Candidates are calculated one after another until one has a minimum direct gap of 6.79 eV, within 0.20 eV. The pool holds 10 crystals of space group R-3. The method is GLLB-SC in GPAW 26.7.0. These calculations start from structures relaxed with r2SCAN.

The mean atomic mass of each candidate is already known. The table lists it.

<table>
<tr><th>candidate</th><th>mean atomic mass (u)</th></tr>
<tr><td>NaNbO3</td><td>32.78</td></tr>
<tr><td>MgHfSe3</td><td>87.94</td></tr>
<tr><td>Ba2BiSbO6</td><td>70.14</td></tr>
<tr><td>KTaO3</td><td>53.61</td></tr>
<tr><td>BaSnO3</td><td>60.81</td></tr>
<tr><td>NaBiF6</td><td>43.24</td></tr>
<tr><td>SnPbO3</td><td>74.78</td></tr>
<tr><td>In6WO12</td><td>56.04</td></tr>
<tr><td>ZrTeH2O6</td><td>31.68</td></tr>
<tr><td>MgTiSe3</td><td>61.82</td></tr>
</table>

For crystals of space group R-3, the mean atomic mass and the minimum direct gap tend to move in opposite directions. A higher mean atomic mass usually means a smaller minimum direct gap. The search uses this pattern.

The first candidate is Ba2BiSbO6. Its minimum direct gap comes out as 4.30 eV.

A result that is too low calls for a lower mean atomic mass. The candidate NaBiF6 has 43.24 u. It yields 6.28 eV.

The linear estimate from the last two results is a mean atomic mass of roughly 36.31 u. NaNbO3, with 32.78 u, is the closest of those left, and its result is 6.76 eV.

This is the crystal sought. The search stops after three runs.